Finding the pressure that gives CdSnO2 (P4/nmm) a chosen lattice parameter c

Let me now determine at which pressure the lattice parameter c of CdSnO2 (P4/nmm) equals 8.09 Å to within 0.02 Å. I calculate it with rVV10, running VASP. My calculations are limited to the following settings: 0, 0.5, 1, 1.5 and 2 GPa.

Starting at 0 GPa, I find 8.12 Å. The value so far is too high. Since pressure usually shortens the lattice parameters, I move to 0.5 GPa, which gives 8.04 Å. Between 0 GPa and 0.5 GPa there is no further setting to try, and the target 8.09 Å lies between their results. Neither result is within the tolerance. I take 0 GPa as the closest, giving 8.12 Å, and estimate by a straight line that 0.19 GPa would hit the target.